**Search among crystals that contain arsenic for a given c-axis lattice thermal conductivity at 300 K**

Which of 12 crystals that contain arsenic has a c-axis lattice thermal conductivity at 300 K of 30 W/(m K), within 3 W/(m K)? Runs with PBEsol in Quantum ESPRESSO 7.5 test one candidate at a time.

Earlier calculations give the transverse speed of sound of each candidate. The table lists them.

```
candidate          transverse speed of sound (km/s)
AlInAs2 (P-4m2)                               2.599
Al3As2P (I-4m2)                               3.561
Al3AsP2 (I-4m2)                               3.925
Al2SbAs (P3m1)                                2.835
Al2InAsP2 (I-4m2)                             3.234
AlB2AsP2 (I-4m2)                              5.083
KMgAs (P4/nmm)                                2.554
NaMgAs (P4/nmm)                               2.659
Al2GaAsP2 (I-4m2)                             3.651
BAs (wurtzite)                                4.984
AlBAs2 (P-4m2)                                3.783
CaCd2As2 (P-3m1)                              2.320
```

The choice uses a trend seen before in crystals that contain arsenic. Crystals of this kind with a higher transverse speed of sound mostly have a higher c-axis lattice thermal conductivity at 300 K. NaMgAs is calculated first. The c-axis lattice thermal conductivity at 300 K is 1 W/(m K). The last result is too low, so the search moves to a higher transverse speed of sound. Al2SbAs (2.835 km/s) gives 22 W/(m K). This is too low. The next choice is Al2InAsP2, whose transverse speed of sound is higher, at 3.234 km/s. It gives 17 W/(m K). The result of Al2InAsP2 contradicts the rule of thumb. It lies further from the target. The transverse speed of sound is not the only factor. The search goes on. Being too low, this calls for a candidate with a transverse speed of sound that is higher. Al2GaAsP2, at 3.651 km/s, gives 28 W/(m K). It meets the target of 30 W/(m K) within the tolerance. The search stops after four runs.